The question was at which biaxial strain in the (001) plane the minimum direct gap of Cd2TeSe (Cm) reaches 0.235 eV, within 0.004 eV. We answered it with PBEsol+D3(BJ) calculations in Quantum ESPRESSO. Before these calculations, all structures had already been relaxed with PBEsol. Calculations could be set up at -2, -1, 0, +1 and +2 % and at no other settings.

A first run was made at +1 % and gave 0.311 eV. Because the value was too high and one run gave no direction, we made a second run at 0 %. It came out at 0.297 eV.

This moved toward the target without reaching it, so we continued to -1 %. The result was 0.273 eV. Drawing a straight line through the last two results put the target near -2.6 %. The closest setting we could use was -2 %. It gave 0.237 eV. The value was within the tolerance, so we stopped after four runs.